To establish the strain along [001] under uniaxial stress that gives InAs (zinc blende) a uniaxial stress of 0.603 GPa, within 0.100 GPa, a series of r2SCANh calculations is run in VASP. Calculations are available only at -2.4, -1.2, +1.2 and +2.4 %.

At -1.2 %, the starting point, the calculation gives -0.662 GPa. So far the result is too low. It is known that more stretching needs more tensile stress. The search therefore moves to +2.4 %, and the result there is 1.409 GPa. On a linear estimate from the last two points, the target would be met at about +1.0 %. A run at +1.2 %, the nearest setting available, gives 0.666 GPa. The result meets the target of 0.603 GPa within the tolerance, so the search stops after three runs.

For reference, all runs are collected in the table below in chronological order.

\begin{tabular}{lr}
\hline
strain (\%) & uniaxial stress (GPa) \\
\hline
-1.2 & -0.662 \\
2.4 & 1.409 \\
1.2 & 0.666 \\
\hline
\end{tabular}